### Exercise: the biaxial strain in the (0001) plane that gives Pt3Pb2TeS (R3m) a chosen density

At what biaxial strain in the (0001) plane is the density of Pt3Pb2TeS (R3m) equal to 11.453 g/cm³, within 0.020 g/cm³? We answer with PBE runs in VASP. The available settings are limited to -1.5, -0.75, 0, +0.75 and +1.5 %.

Run 1, at -1.5 %, gives 11.717 g/cm³. The value is too high. We know that stretching a crystal usually lowers its density, so 0 % is the setting to try, and it yields 11.541 g/cm³.

The last two runs, joined by a straight line, meet the target at about +0.75 %. At +0.75 %, the nearest setting, the result is 11.448 g/cm³. This meets the target: at +0.75 % the value is 11.448 g/cm³, after three runs.